# Screening crystals that contain gallium for a target band gap

Target: a band gap of 0.62 eV, within 0.05 eV. Candidates: 10 crystals that contain gallium. Method: PBE+D3(BJ)+SOC in GPAW 26.7.0, one candidate per run. Structural relaxation was done separately, with PBE. We already know the mean atomic mass of all candidates. The table shows it.

| candidate | mean atomic mass (u) |
|---|---|
| Al2Ga4PN5 (P3m1) | 36.2 |
| GaSb (I-4m2) | 95.7 |
| Ga2AsP (P-4m2) | 61.3 |
| Ga2CS (R3m) | 45.9 |
| GaP (wurtzite) | 50.3 |
| GaAuSe2 (P3m1) | 106.2 |
| AlGa2SbP2 (I-4m2) | 58.4 |
| AlGa2SbAs2 (I-4m2) | 73.0 |
| GaIn3P4 (P-43m) | 67.3 |
| AlGa2P3 (P3m1) | 43.2 |

For crystals that contain gallium, mean atomic mass and band gap mostly move in opposite directions in earlier results. A higher mean atomic mass therefore suggests a smaller band gap.

For AlGa2P3, the first candidate, the band gap is 1.63 eV.

Since the value is too high, we try AlGa2SbAs2. Its mean atomic mass of 73.0 u is higher. The result is 0.00 eV.

Linear estimate: a mean atomic mass of about 61.7 u. Nearest remaining candidate: Ga2AsP, at 61.3 u. Result: 0.78 eV.

By a straight line through the last two points, the target lies near a mean atomic mass of 63.7 u. We take GaIn3P4, with 67.3 u, and obtain 0.60 eV.

The tolerance is met. The search is complete after four runs.